**Finding the thickness of a film with (100) faces that gives WSiGe (P4/nmm) the wanted mean nearest-neighbour distance**

At which thickness of a film with (100) faces does the mean nearest-neighbour distance of WSiGe (P4/nmm) reach 2.5785 Å, within 0.0009 Å? We answer this with PBEsol calculations in GPAW 26.7.0. The workflow accepts only 6.5, 8.1, 9.8 and 11.4 Å as settings, so the answer has to come from this list.

We start at 11.4 Å and get 2.5825 Å.

We begin at the edge of the range and get a value that is too high. This leaves one direction open, so we continue with 9.8 Å and obtain 2.5784 Å. That is within the tolerance, so no further runs are needed.